### Rb2Mg2BiSb (P4mm): adjusting the strain along [001] under uniaxial stress to reach a set minimum direct gap

Using Quantum ESPRESSO and PBE+D3(BJ), we search for the strain along [001] under uniaxial stress at which Rb2Mg2BiSb (P4mm) reaches a minimum direct gap of 0.664 eV within 0.008 eV. All geometries come from an earlier relaxation with PBE. Calculations are available only at the following settings: -2, -1, 0, +1 and +2 %.

Starting at −1 %, the calculation yields 0.748 eV. Because the result is too high and one run gives no direction, we add a run at −2 %, which yields 0.789 eV. Drawing a straight line through the last two points gives an estimate of about +1.0 %. We run the nearest setting, +1 %, and get 0.666 eV. With 0.666 eV at +1 %, the target is met. In total, three runs were needed.